**Strain along [001] under uniaxial stress needed for a given mean nearest-neighbour distance in GeS (Pnma)**

Which strain along [001] under uniaxial stress gives GeS (Pnma) a mean nearest-neighbour distance of 2.4283 Å, to within 0.0005 Å? r2SCAN+rVV10 runs in the unnamed plane-wave code settle this. The accessible settings are limited to -1.6, -0.8, 0, +0.8 and +1.6 %.

Starting at +0.8 %, the result is 2.4214 Å.

This is too low, and one run does not show which way to go. A second run at 0 % gives 2.4235 Å.

Drawing a straight line through the last two results puts the target near -1.83 %. The run at -1.6 %, the nearest setting, gives 2.4284 Å.

The result is close enough to 2.4283 Å, and the search is complete after three runs.